### B2TeS2 (I4_1md): finding the strain along [110] under uniaxial stress for a given minimum direct gap

Target: a minimum direct gap of 2.07 eV for B2TeS2 (I4_1md), within 0.01 eV. Variable: strain along [110] under uniaxial stress. Method: MS2 in GPAW. Before these calculations, the structures were relaxed with PBE. The calculations can be done at -3.6, -2.4, -1.2 and 0 % and at no other setting.

A first calculation at 0 % yields 2.37 eV. The first run used a setting at one end of the range. Its result was too high. Only settings on one side remain. The next run uses -1.2 % and gives 2.32 eV. Go further in the same direction. At -3.6 %, the result is 2.08 eV. That meets the tolerance, and the search stops after three runs.